### Matching a wanted elastic constant C11 within a set of crystals of the NiAs type

Here we have 9 crystals of the NiAs type. We want one whose elastic constant C11 is 117.8 GPa, give or take 3.0 GPa. The runs use PET-OMAD-S in UPET, one candidate at a time. For each candidate, earlier calculations provide the mean nearest-neighbour distance. The following table collects them.

```
candidate  mean nearest-neighbour distance (Å)
AlAg                                    2.7711
TiAs                                    2.5769
ScS                                     2.5942
RhTe                                    2.7152
NbP                                     2.5247
ScSe                                    2.7140
ScTe                                    2.9077
AlSb                                    2.8489
BaO                                     2.7237
```

We choose the next candidate with a rule from earlier results. For crystals of the NiAs type, the elastic constant C11 is mostly lower when the mean nearest-neighbour distance is larger.

Our first choice is TiAs. The calculated elastic constant C11 is 168.8 GPa.

This is too high. So we pick a crystal with a larger mean nearest-neighbour distance: ScSe, with 2.7140 Å. It gives 116.5 GPa.

This crystal meets the target of 117.8 GPa. The search ends after two runs.